Determination of the thickness of a film with (100) faces that gives TaSiAs (P4/nmm) a specified density of states near the Fermi level

At which thickness of a film with (100) faces does the density of states near the Fermi level of TaSiAs (P4/nmm) come to 0.617 states/eV per atom, within 0.020 states/eV per atom? Calculations with LDA, performed in GPAW, are used to answer this. Structural relaxation was carried out in advance with r2SCAN, not with the method used for the values reported here. Calculations are available only at the following settings: 5.2, 7, 8.7 and 10.4 Å.

The first run, at 10.4 Å, gives 0.461 states/eV per atom. The first run, at the extreme setting, fell short of the target. The search is thus confined to one side, and the next run, at 7 Å, gives 0.618 states/eV per atom. The result agrees with the target of 0.617 states/eV per atom within the tolerance, so no further runs are needed.